### Screening crystals that contain carbon for a desired Young's modulus

This search covers 11 crystals that contain carbon. The target is a Young's modulus of 430 GPa, within 10 GPa, calculated with PET-OMAD-S in UPET 0.3.1 for one candidate at a time.

From earlier calculations, the candidates have the following values of formation energy.

```
candidate          formation energy (eV/atom)
Ti2TaC2N (P-3m1)                       -1.247
Sr2CuCBr (P4/mmm)                      -0.520
TaNb2C3 (I4/mmm)                       -0.653
Ge4PbC3 (P3m1)                          0.799
Ta3NbC4 (C2/m)                         -0.678
Hf2TaC3 (C2/m)                         -0.958
Si3GeC2 (I-4m2)                         0.115
TaNbC2 (P4/nmm)                        -0.662
TaNb3C4 (P-6m2)                        -0.432
VW2CN2 (Amm2)                          -0.531
HfTi3C4 (Pm-3m)                        -0.894
```

Previous calculations on crystals that contain carbon show a tendency for the Young's modulus to be lower when the formation energy is higher, and this informs the selection.

For the first candidate, Ta3NbC4, the Young's modulus is found to be 390 GPa.

The result falls short of the target, so the search turns to a lower formation energy. With HfTi3C4, whose formation energy is -0.894 eV/atom, the value is 358 GPa.

With HfTi3C4, the value moved the wrong way, despite the guide. The formation energy does not account for everything, and further candidates are calculated. As the value is below the target, Ti2TaC2N is tried next, having a lower formation energy (-1.247 eV/atom). It yields 423 GPa.

This matches the target of 430 GPa within the tolerance, so the search is complete.